To find the strain along [001] under uniaxial stress at which the transverse strain of Li2HfWO6 (C2) comes to -0.044 % within 0.007 %, we ran PBE calculations in VASP 6.6.1. Runs were only possible at -1.6, -0.8, +0.8 and +1.6 %.

The search began at +0.8 %. The result was 0.029 %. Too high. With only one point the direction was unclear, so we ran a second calculation at +1.6 %, which gave 0.070 %. Drawing a straight line through the last two results put the target near -0.62 %. The closest setting we could use was -0.8 %. It gave -0.047 %. That result met the target of -0.044 %, and no further runs were made.